**A wanted minimum direct gap and where to find it among crystals that contain calcium**

The question is which of 12 crystals that contain calcium has a minimum direct gap of 0.778 eV within 0.100 eV. To answer it, we calculate the minimum direct gap with PBEsol in the unnamed code, taking the candidates one by one.

Earlier calculations provide the formation energy for each of the candidates, and we collect these values in the table that follows.

| candidate | structure | formation energy (eV/atom) |
|---|---|---|
| BaCaH4 | Pmn2_1 | −0.5440 |
| Sr2CaGa3Si3H3 | R3 | −0.4562 |
| Ba2CaAs2 | Cmc2_1 | −1.1452 |
| Ba2CaZr3O9 | P-3m1 | −3.3130 |
| CaGaAsO | P6_3mc | −1.6366 |
| Ca3LiMgB3N6 | R-3m | −1.1144 |
| SrCaO2 | P4/mmm | −2.8775 |
| SrCaAsI | Pmm2 | −1.1573 |
| SrCaTi2O6 | I-42m | −3.2413 |
| BaCaTi2O6 | Pm | −3.2002 |
| SrCaHf2O6 | Fm-3m | −3.3136 |
| Ca2LaNbO6 | Fm-3m | −2.7777 |

For crystals that contain calcium, earlier results suggest that the formation energy and the minimum direct gap tend to move in opposite directions: a higher formation energy mostly comes with a smaller minimum direct gap. This helps us choose among the candidates.

We start with SrCaHf2O6, whose minimum direct gap comes out as 3.681 eV. As the last result is too high, we pick Sr2CaGa3Si3H3, whose formation energy of −0.4562 eV/atom is higher, and find 0.843 eV. Since this is within the tolerance of the target, this crystal is the one we were looking for.